Finding a crystal with a chosen density among crystals that contain tellurium

The task is to find, among 11 crystals that contain tellurium, one with a density of 7.23 g/cm³ (within 0.10 g/cm³). Candidates are calculated one by one using PBEsol in VASP 6.6.1. Already known for all candidates is the mean atomic mass, listed below.

| candidate | structure | mean atomic mass (u) |
|---|---|---|
| Tl2CdGeTe4 | I-42m | 138.0 |
| Cd2Hg2Te2SeS | Pmm2 | 124.0 |
| Ga2Te5 | I4/m | 111.1 |
| ZnHgTeSe | P2 | 118.1 |
| Al2Te3 | R-3c | 87.4 |
| CdSiTeC | R3m | 70.0 |
| Pt2Te3Se | P1 | 142.0 |
| GeSb2Te2Se2 | Imm2 | 104.2 |
| MgCoTe2 | P-4m2 | 84.6 |
| LiBiTe2 | R-3m | 117.8 |
| NaPTeSe | P3m1 | 65.1 |

For crystals that contain tellurium, the mean atomic mass and the density have mostly risen together in earlier results. So we pick candidates with that in mind.

The first candidate is ZnHgTeSe. Its density comes out at 7.81 g/cm³.

The result is too high. We move to Ga2Te5, whose mean atomic mass is lower at 111.1 u, and get 6.12 g/cm³.

The linear estimate is a mean atomic mass of about 115.7 u. LiBiTe2, whose mean atomic mass is 117.8 u, comes nearest and gives 6.86 g/cm³.

The search stops here without a match. Going by the results so far and the rule behind the search, the crystal we want should have a mean atomic mass between 117.8 u and 118.1 u, but none of the untried candidates falls in that range. The closest result was for LiBiTe2, at 6.86 g/cm³.